Using MACE-MPA-0 in MACE, I searched for the pressure that gives ZrZnAl2N4 (Pm) a lattice parameter b of 3.292 Å, within 0.002 Å. I can give results for 0, 3, 6 and 9 GPa only, since these are the settings at which runs are possible.

My first run is at 0 GPa and yields 3.308 Å. So far the result is too high, and pressure usually shortens the lattice parameters. I therefore tried 3 GPa next and got 3.291 Å. This is within the tolerance, so I stopped after two runs. Between the runs, interpolation gives about 2.82 GPa for exactly 3.292 Å.